### On the thickness of a film with (110) faces required for a given electron affinity of CaC2 (I4/mmm)

This section seeks the thickness of a film with (110) faces that brings the electron affinity of CaC2 (I4/mmm) to 3.563 eV within 0.009 eV, using a series of PBEsol calculations in GPAW 26.7.0. The geometries were not optimised in this step, having previously been relaxed with r2SCAN. The set of settings at which calculations were possible is limited to 8.1, 10.8, 13.5 and 16.2 Å.

Calculated at 13.5 Å, the value is 3.600 eV. The value lies above the target. To establish the direction in which to proceed, a second run is made at 16.2 Å, with the result 3.630 eV.

The previous step went in the wrong direction. The next run is therefore placed on the opposite side, at 8.1 Å, and yields 3.458 eV. Since the results at 8.1 Å and 13.5 Å bracket the target, a run is made at 10.8 Å, which lies between them. The value obtained is 3.566 eV. The result is therefore within the tolerance, and the search concludes.